We search for the biaxial strain in the (0001) plane that brings the density of ZnCdSeS (R3m) to 5.23 g/cm³ within 0.01 g/cm³, using PBEsol+U in VASP. We can run calculations only at -1, -0.5, 0, +0.5 and +1 %.

The first run, at -1 %, gives 5.27 g/cm³. The current result is too high, and stretching a crystal usually lowers its density. The search therefore tries 0 % next and obtains 5.20 g/cm³.

The linear estimate from the last two runs puts the target near -0.43 %. We run the closest setting, -0.5 %, and get 5.23 g/cm³. The result lies within the tolerance, which ends the search after three runs.

The table below lists every run described above, in the order we made them.

```
strain (%)  density (g/cm³)
-1                     5.27
0                      5.20
-0.5                   5.23
```